The task is to find the pressure that brings the lattice parameter c of Ta2WC3 (C2/m) to 6.2445 Å, within 0.0050 Å. Each run uses PET-MAD-S 1.6 in UPET. Only the settings 0, 5, 10 and 15 GPa are available for this search.

The initial setting is 15 GPa, and the result is 6.1544 Å.

The value so far is too low. Since pressure usually shortens the lattice parameters, the search moves to 10 GPa, which gives 6.1823 Å.

By a linear estimate from the last two runs, the target lies at about -1.1 GPa. At the nearest setting, 0 GPa, the result is 6.2454 Å.

The run at 0 GPa meets the target of 6.2445 Å with 6.2454 Å, after three runs in all.